### Screening crystals of space group F-43m for their density

Among 15 crystals of space group F-43m, which one has a density of 11.941 g/cm³ to within 0.400 g/cm³? We calculate the density with PBEsol in GPAW 26.7.0, taking one candidate at a time.

The table below gives the mean atomic mass of each candidate, which is known beforehand.

```
candidate	mean atomic mass (u)
Si7GeC8	22.8
ZnGaAgPt	109.5
BaSrScTaO6	54.7
TiAlAgIr	93.7
MgZnIr4O8	70.5
HfTiSnPbO6	64.8
ScHfIr4	165.4
LiTi4CuS8	37.0
CoNi2W	90.0
MnGaFeCo	59.9
ZnCdRh4O8	51.2
NaMg4Sc	27.5
LuYCuOs	129.4
InMo4Se8	87.0
ZnCo5O8	34.9
```

The search is guided by a trend seen in earlier results for crystals of space group F-43m, namely that those with a higher mean atomic mass mostly also have a higher density.

For InMo4Se8, the first candidate, the calculation yields 6.968 g/cm³.

We are below the target, so a crystal with a higher mean atomic mass comes next. For ZnGaAgPt, with 109.5 u, the value is 12.002 g/cm³.

Since the result falls within the tolerance, the search ends with this crystal.